# A search through crystals that contain bismuth for a specific transverse speed of sound

We have 12 crystals that contain bismuth and want the one whose transverse speed of sound is 3.4 km/s, give or take 0.1 km/s. Each candidate is calculated separately with PET-OMAD-S in UPET 0.3.1. The volume per atom of every candidate is available from previous calculations, listed below.

```
candidate            volume per atom (Å³)
GaAuBi2 (P4/mmm)                    23.85
CdSnBiSb (R3m)                      35.62
Cu5AuSn4Bi2 (Cm)                    19.83
AlGaBi2 (P-4m2)                     31.90
ZnInBiTe (R3m)                      33.01
Sr5CaBi2N2 (I4/mmm)                 26.84
CoBi (NiAs type)                    17.98
V2GaBiO8 (P-1)                      11.40
ScAl2BiN4 (R-3m)                    10.90
Li2NbBiO6 (R-3)                     11.21
Ba2Mg4BiAs3 (Cm)                    28.18
LuYBiAs (R3m)                       26.29
```

Among crystals that contain bismuth, a larger volume per atom has mostly gone together with a lower transverse speed of sound in earlier results, and we can use that to pick candidates.

Starting with V2GaBiO8, the result is 2.6 km/s. We are below the target, so I chose ScAl2BiN4, which has a smaller volume per atom (10.90 Å³). The calculation gives 4.1 km/s. That is too high, so the next candidate should have a larger volume per atom: Li2NbBiO6, with 11.21 Å³. It gives 3.4 km/s. So this crystal is the one, found after three runs.